# Determination of the pressure at which CaZr2PbO6 (Amm2) attains a target effective hole mass

The aim is to find the pressure at which the effective hole mass of CaZr2PbO6 (Amm2) equals 0.565 mₑ to within 0.010 mₑ. Calculations were performed with PBEsol in Quantum ESPRESSO. Calculations are available only at 0, 4, 8 and 16 GPa.

Starting at 0 GPa, the calculation gives 0.702 mₑ. A value that is too high at the very end of the range leaves only the settings on one side to be tried, and the search accordingly moved to 8 GPa, where the result was 0.539 mₑ. The runs at 0 GPa and 8 GPa lie on either side of the target. The intermediate setting 4 GPa gives 0.597 mₑ. Neither 4 GPa nor 8 GPa, which are neighbouring settings, gives a result within the tolerance of the target, although the target of 0.565 mₑ lies between their results. The closer of the two is 8 GPa, at 0.539 mₑ. The target would be reached at about 6.2 GPa on a straight line between them.

The complete set of runs, in the order performed, is given in the following table.

```
pressure (GPa)  hole mass (mₑ)
0                        0.702
8                        0.539
4                        0.597
```